The search seeks, among 13 films that contain indium, one with a surface energy of 0.30 J/m² to within 0.05 J/m², calculating each candidate in turn with PET-OMat-S in UPET. Earlier calculations give the following mean nearest-neighbour distances for the candidates.

| candidate | crystal structure | film | mean nearest-neighbour distance (Å) |
|---|---|---|---|
| ThInNi(10-10) | P-62m | 12.5 Å | 2.80 |
| AlIn3Pt2(010) | Cmmm | 12.5 Å | 2.65 |
| Al5InN6(010) | C2/m | 4.4 Å | 2.02 |
| InTl(11-20) | R-3m | 5.2 Å | 3.39 |
| Ga2InN3(100) | Cmc2_1 | 15.0 Å | 1.97 |
| Sc3AlInN5(010) | Imm2 | 4.5 Å | 2.14 |
| Ga2In3(100) | I4/mmm | 6.9 Å | 2.98 |
| ScInN2(110) | P4/mmm | 11.5 Å | 2.26 |
| CuInS2(11-20) | P3m1 | 7.9 Å | 2.32 |
| ScInS3(10-10) | P6_3/mmc | 10.8 Å | 2.52 |
| In5AsP4(11-20) | R3m | 6.4 Å | 2.57 |
| Ba4In2Te2S5(100) | P4/mbm | 4.2 Å | 2.76 |
| Ga2InAs3(11-20) | P3m1 | 4.1 Å | 2.47 |

Candidates are selected according to a trend among films that contain indium: earlier results show that a larger mean nearest-neighbour distance mostly goes with a lower surface energy.

The first calculation, of Ga2InN3(100), yields 1.51 J/m². To lower the result, In5AsP4(11-20), with a larger mean nearest-neighbour distance of 2.57 Å, is calculated next: 0.58 J/m². A straight line through the last two results puts the target at a mean nearest-neighbour distance of about 2.75 Å. Of those left, Ba4In2Te2S5(100) comes nearest (2.76 Å) and gives 0.38 J/m². From the last two results, a linear estimate gives a mean nearest-neighbour distance of about 2.84 Å. The closest candidate left is ThInNi(10-10) (2.80 Å), which gives 1.24 J/m². With ThInNi(10-10) the result moved away from the target, so mean nearest-neighbour distance is an imperfect guide. To lower the result, InTl(11-20), with a larger mean nearest-neighbour distance of 3.39 Å, is calculated next: 0.34 J/m². The search ends here, as this crystal fulfils the requirement.